### Finding a crystal with a set band gap among crystals that contain tellurium

The question is which of 11 crystals that contain tellurium has a band gap of 2.194 eV, within 0.050 eV. I answer it by calculating the candidates one after another with PBEsol0 in VASP 6.6.1. I did not relax the structures in this step. They come from an earlier relaxation with PBE+D3(BJ).

The following table lists the known mean atomic mass for each candidate.

```
candidate          mean atomic mass (u)
BiSbTe3 (P2_1/m)                 142.71
GaTe (P-6m2)                      98.66
Al4Te2SeS (P3m1)                  59.27
Mo2TeSe3 (P3m1)                   92.74
Al2TeSe (R3m)                     65.13
In4Te2SeS (P3m1)                 103.19
Ga4TeSe2S (P3m1)                  74.56
WMoTe2Se2 (P-6m2)                115.49
BiSb3Te6 (Pm)                    133.99
In4TeSe2S (P3m1)                  97.11
Sb4Te3Se3 (Pm)                   110.68
```

Earlier results for crystals that contain tellurium indicate that the band gap tends to be smaller when the mean atomic mass is higher, so I chose candidates with this in mind. I started with Ga4TeSe2S. Its band gap comes out as 1.757 eV. Since the result is too low, I moved to Al4Te2SeS, whose mean atomic mass is lower at 59.27 u. The result is 2.245 eV. From a linear estimate over the last two runs, the mean atomic mass should be about 60.87 u. The closest remaining candidate is Al2TeSe at 65.13 u, which gives 2.188 eV. This is the crystal I was looking for, so the search ends after three runs.